### Searching among films that contain indium for a crystal with a chosen ionisation energy

The question here is which of 15 films that contain indium has an ionisation energy of 4.77 eV, within 0.07 eV. The ionisation energy is calculated for one candidate at a time with PBE in GPAW.

As a starting point, the workflow draws on earlier calculations of the mean nearest-neighbour distance, listed here for every candidate.

\begin{tabular}{lrrr}
\hline
candidate & crystal structure & film & mean nearest-neighbour distance (Å) \\
\hline
In2CdSe4(101) & I-42m & 5.3 Å & 2.531 \\
InCuSe2(110) & I-42d & 6.2 Å & 2.440 \\
GaInSbAs(11-20) & P3m1 & 6.5 Å & 2.600 \\
GaInBiAs(11-20) & R3m & 8.9 Å & 2.604 \\
In3SbAsP(010) & Cm & 8.9 Å & 2.626 \\
Li4In2Te3(111) & – & 11 Å, In at the surface & 2.916 \\
AlInS3(11-20) & R3c & 9.5 Å & 2.347 \\
InP(110) & zinc blende & 4.2 Å & 2.507 \\
GaIn2Sb2As(11-20) & P3m1 & 4.5 Å & 2.640 \\
AlInO3(11-20) & R3c & 5.2 Å & 1.931 \\
In3AsP2(11-20) & P3m1 & 4.3 Å & 2.533 \\
AlIn2Sb2As(11-20) & P3m1 & 9.0 Å & 2.676 \\
In2SeS(100) & Pmn2\_1 & 4.1 Å & 2.556 \\
AlGa3InAs5(010) & Cm & 6.2 Å & 2.500 \\
In2PN(11-20) & P3m1 & 7.8 Å & 2.227 \\
\hline
\end{tabular}

Earlier results for films that contain indium indicate that a larger mean nearest-neighbour distance mostly goes with a lower ionisation energy, and the workflow uses this to choose among the candidates.

1. For Li4In2Te3(111), the first crystal calculated, the ionisation energy is 4.44 eV.
2. This is too low, so the next candidate should have a smaller mean nearest-neighbour distance. The choice is AlIn2Sb2As(11-20), whose mean nearest-neighbour distance is 2.676 Å, and it gives 4.77 eV.

This crystal satisfies the target within the tolerance, which ends the search after two runs.